Here the goal is a formation energy of −1.642 eV/atom, to within 0.080 eV/atom, among 8 crystals of space group P1. I did the calculations one by one with r2SCAN+D3(BJ)-ATM in the unnamed code.

Here is the volume per atom for each candidate, taken from earlier calculations:

| candidate | volume per atom (Å³) |
|---|---|
| Y2AlGa2InN6 | 13.6 |
| TaNbS5 | 22.8 |
| TaNbO5 | 12.8 |
| Zr3HfO8 | 11.3 |
| TiSi2GeN4O2 | 13.3 |
| SbI3ClF7 | 24.3 |
| TaNbSe5 | 26.4 |
| Cs4GeSnI7Cl5 | 39.0 |

In earlier results for crystals of space group P1, the ones with a larger volume per atom mostly had a higher formation energy, which is what I used here.

1. First I calculated Y2AlGa2InN6 and got −1.083 eV/atom.
2. This is too high, so a crystal with a smaller volume per atom is next: TaNbO5, with 12.8 Å³. It gives −2.934 eV/atom.
3. That is too low. The next candidate has a larger volume per atom. It is TiSi2GeN4O2, at 13.3 Å³, and it gives −1.571 eV/atom.

So this crystal is the answer, after three runs.